This memo tracks a search: for CoCu (R-3m), what strain along [11-20] under uniaxial stress brings the transverse strain to 0.50 % within 0.05 %? Each run uses MEAM in LAMMPS 22 Jul 2025. For this study, runs are limited to -1.5, -0.75, +0.75 and +1.5 %, with nothing in between.

We start at -0.75 % and get 0.25 %. So far the result is too low. We know that a crystal that is stretched in one direction usually shrinks across it, so that points to -1.5 % as the next setting. It gives 0.51 %.

That result is within the tolerance, which wraps up the search after two runs. An interpolation between the runs gives about -1.471 % as the setting for exactly 0.50 %.